For Ca3Zr3Sn2C2 (P-4m2), we searched for the biaxial strain in the (100) plane at which the strain normal to the plane equals 0.9 % to within 0.1 %, using SevenNet-0 as implemented in SevenNet 0.13.0. Only the settings -1, -0.5, +0.5 and +1 % are accessible in these calculations.

The search begins at +0.5 %, with a result of −0.4 %. Our value is too low. We know that a crystal that is stretched in a plane usually gets thinner across it, so the next setting to try is −1 %, and it yields 0.9 %. The result falls within the tolerance, which completes the search after two runs.